**The effective hole mass of Mo2TeSe3 (P3m1) as a function of biaxial strain in the (0001) plane**

The aim here is to find the biaxial strain in the (0001) plane at which the effective hole mass of Mo2TeSe3 (P3m1) reaches 1.067 mₑ, within 0.010 mₑ. The calculations use r2SCAN in GPAW. The geometries were not relaxed in this step, but earlier with PBE+D3(BJ). The settings available for the runs were -1, -0.5, 0, +0.5 and +1 %, and no others.

We start at +0.5 %, which gives 1.011 mₑ. The result falls short of the target, and one run gives no direction, so the next run is at 0 %. It gives 1.069 mₑ. That is close enough to the target of 1.067 mₑ, and the search stops after two runs.